We search for the pressure that gives Ti3SnPb2O9 (P4/mmm) a mean nearest-neighbour distance of 2.1278 Å within 0.0010 Å. The mean nearest-neighbour distance is calculated with MACE-MPA-0 in MACE 0.3.16. Only the settings 0, 2, 4 and 6 GPa are available for calculation.

At 0 GPa, the first run yields 2.1428 Å.
The last result was too high. The relevant physical fact is that pressure usually brings the atoms closer together. Accordingly, 2 GPa was chosen next. This run gave 2.1353 Å.
Drawing a straight line through the last two runs gives about 4.0 GPa. At 4 GPa, the nearest available setting, the result is 2.1282 Å.
The deviation from 2.1278 Å is within the tolerance. In total, the search took three runs.